We calculate the elastic constant C33 of 9 crystals that contain yttrium one by one with PBEsol in VASP 6.6.1 until one reaches 228 GPa within 5 GPa.

The following table shows the mean nearest-neighbour distance of each candidate, taken from earlier calculations.

```
candidate  structure  mean nearest-neighbour distance (Å)
LiYO2       P6_3/mmc                                 1.90
YInO3            R3c                                 2.15
YInN2            R3m                                 2.19
YGa2InN4       P-42m                                 2.03
Y4As2Se3       P-6m2                                 2.80
YTlS2           R-3m                                 2.84
LiYS2          I-42d                                 2.50
RbYS2           R-3m                                 2.88
YTe          WC type                                 3.07
```

Among crystals that contain yttrium, a larger mean nearest-neighbour distance mostly goes with a lower elastic constant C33, according to earlier results. The search uses this to pick the next candidate.

The search starts at YTe, whose elastic constant C33 is 143 GPa. This is too low, so we turn to a crystal with a smaller mean nearest-neighbour distance: LiYS2, with 2.50 Å, which gives 52 GPa. Contrary to the rule of thumb, LiYS2 takes the result further from the target, which shows that the mean nearest-neighbour distance is not all that counts. Since the result is too low, the next candidate has a smaller mean nearest-neighbour distance. We choose LiYO2 (1.90 Å) and obtain 226 GPa. With this value within the tolerance, the search has found its crystal after three runs.